For GaIn3Te2Se2 (C2), the lattice parameter c is to be brought to 6.66 Å, within 0.02 Å, by varying the share of In replaced by Al. Calculations with AM05 in SIESTA 5.4.2 supply the values. Calculations are available only at 0, 33.3, 66.7 and 100 %.

The search begins at 100 %, which gives 6.28 Å. A value too low at the extreme setting leaves settings on one side only. Of these, 66.7 % comes next. Its result is 6.35 Å. The target has not yet been reached in this direction, so 0 %, further along, is tried next and gives 6.74 Å.

The results at 0 % and 66.7 % bracket the target, so the next run is at 33.3 %, between them. It yields 6.65 Å. This is within the tolerance, and the search ends. Exactly 6.66 Å would correspond, by interpolation, to about 29.6 %.